For Si2Ge (C2/c), the task is to tune the thickness of a hydrogen-capped film with (001) faces until the band gap is 0.834 eV to within 0.020 eV. The calculations were done with AM05 in SIESTA. Before these calculations, the structures had been relaxed with PBE, which is another method. Keep in mind that runs are only possible at 6.5, 9.7, 12.9 and 16.2 Å, so the answer has to be one of those settings.

At 16.2 Å, the first calculation comes out at 0.631 eV. Since the first run used an extreme setting and its value was too low, the search can only move one way from there. The next run, with 9.7 Å, gave 0.830 eV. That sits within the tolerance of the target, so no further runs are needed. Total: two runs.